12 crystals of three elements are candidates. Target effective hole mass: 1.36 mₑ, within 0.09 mₑ. Each is calculated in turn with PBE in GPAW 26.7.0. The input structures are r2SCAN relaxed structures. Minimum direct gap for each candidate, from earlier calculations:

```
candidate,minimum direct gap (eV)
CsCu2I3 (Cmcm),2.1
ScAgO2 (R-3m),2.8
Zn3TeSe2 (P6_3mc),0.6
NaTlCl3 (Fm-3m),1.5
Cs3AuS (P6_3/mmc),1.9
YTaO4 (Cmmm),2.8
Mg3TeSe2 (P6_3mc),1.6
SnSeS (Cc),1.6
Ca2SO (P4/mmm),2.3
Be4Se3S5 (P1),0.9
CdPb3Se4 (C2/m),0.8
Ta2Pb3O8 (C2),3.2
```

Earlier results for crystals of three elements show that those with a larger minimum direct gap mostly have a larger effective hole mass. This guides the choice.

The first candidate, NaTlCl3, gives 0.58 mₑ. That is too low, so the next candidate has a larger minimum direct gap: CsCu2I3, with 2.1 eV. It gives 1.38 mₑ. This crystal lies within tolerance of the target, and the search is complete.